**Search for a prescribed band gap among crystals of three elements**

r2SCAN calculations in VASP 6.6.1, one candidate at a time, are used to find which of 14 crystals of three elements reaches a band gap of 3.26 eV within 0.10 eV. The underlying crystal structures were obtained by relaxation with PBEsol.

For guidance, the mean atomic mass of each candidate is listed:

| candidate | structure | mean atomic mass (u) |
|---|---|---|
| Sb4N3F3 | C2/m | 58.61 |
| SnSiO4 | Pmn2_1 | 35.13 |
| CaIn2Se4 | Aem2 | 83.66 |
| CrAs2O6 | P-31m | 33.09 |
| Al4GaSb5 | Imm2 | 78.65 |
| Pb6SeS5 | C2/m | 123.54 |
| WGeO5 | Pmma | 48.07 |
| La2SiGe | Amm2 | 94.63 |
| Co2NiIr | P3m1 | 92.19 |
| Al3InN4 | P6_3mc | 31.47 |
| In2TeS | Ima2 | 97.32 |
| MgZn2S3 | C222_1 | 41.87 |
| ZnIn2Te4 | spinel | 115.06 |
| Mn3Ru3Sn2 | P4mm | 88.18 |

Guided by earlier results, in which crystals of three elements with a higher mean atomic mass mostly show a smaller band gap, the search proceeds accordingly. For Co2NiIr, the first candidate, the band gap is 0.00 eV. To raise the result, the next candidate has a lower mean atomic mass: CrAs2O6 at 33.09 u, yielding 0.00 eV. This is too low, so a crystal with a lower mean atomic mass follows: Al3InN4 (31.47 u), giving 3.20 eV. This crystal fulfils the requirement, and the search is complete after three runs.